For TiWO4 (Cmmm), the strain along [100] under uniaxial stress giving a mean nearest-neighbour distance of 1.969 Å within 0.001 Å is located with PET-OMAD-S calculations in UPET. Calculations are available only at -3, -2, -1 and 0 %.

Starting at 0 %, the result is 1.971 Å. The current value is too high, and stretching a crystal usually moves its atoms apart. Accordingly, -1 % is tried next and yields 1.964 Å. No setting meets the tolerance. The target 1.969 Å lies between the results for the neighbouring settings -1 % and 0 %, and neither is close enough. The closest is 0 %, with 1.971 Å. Linear interpolation reaches the target at about -0.3 %.